**Mg2Sn (antifluorite): adjusting pressure to reach a target mean nearest-neighbour distance**

This search concerns Mg2Sn (antifluorite): which pressure gives a mean nearest-neighbour distance of 2.859 Å, within 0.007 Å? Each run is a revTPSS calculation in VASP. Only the settings 0, 2, 4, 6 and 8 GPa are available, so the search is limited to these values.

First setting: 8 GPa. Result: 2.802 Å.

So far the result is too low. We know that pressure usually brings the atoms closer together, so the next run uses 4 GPa. It gives 2.859 Å. The value lies within the tolerance of the target, so no further runs are needed.